We determine, through calculations with rVV10 in VASP, the pressure at which the lattice parameter a of H2C3S2 (P2_1/c) equals 12.93 Å within 0.04 Å. Only the settings 0, 1.5, 3, 4.5 and 6 GPa were available for the calculations, and any answer must be drawn from them.

At 6 GPa, the initial run gives 12.82 Å. The value so far was too low. Because pressure usually shortens the lattice parameters, the next run used 3 GPa, which gave 13.08 Å. A linear estimate from the last two runs points to about 4.7 GPa, so we run at 4.5 GPa, the closest available setting, and obtain 12.93 Å. This meets the target of 12.93 Å within the tolerance, and the search stops.